**Searching among crystals that contain selenium for a wanted density**

The task is to find, among 14 crystals that contain selenium, one whose density is 6.1 g/cm³, within 0.1 g/cm³. Candidates are calculated one after another with PBEsol in GPAW 26.7.0.

For each candidate, the mean atomic mass is known in advance:

```
candidate           mean atomic mass (u)
Ge4Te3Se (C2/m)                    94.04
Cs2GaInSe4 (I-42m)                 95.78
Pb7Se5S2 (C2/m)                   136.38
Ba2TeSe (P4/nmm)                  120.31
ZnPbSe2 (R3m)                     107.63
GeSnSeS (Cm)                       75.59
Ga2Se3 (Cc)                        75.27
GaCuTeSe (Cm)                      84.96
IrSbSe (P2_13)                    130.98
ZnCdTeSe (P-4m2)                   96.09
Ge4TeSe2S5 (Cm)                    61.36
CsLaZr2Se6 (P-6m2)                 92.81
BeCd2Te2Se (P3m1)                  94.67
ZrMoSe5 (I4mm)                     83.15
```

For crystals that contain selenium, earlier results show that the density is mostly higher where the mean atomic mass is higher. We let this guide the search. The first candidate is ZnCdTeSe, with a density of 5.7 g/cm³. Because the result is too low, ZnPbSe2 is calculated next. Its mean atomic mass of 107.63 u is higher, and it yields 6.1 g/cm³. The result is close enough to 6.1 g/cm³, so we have found the crystal we were after.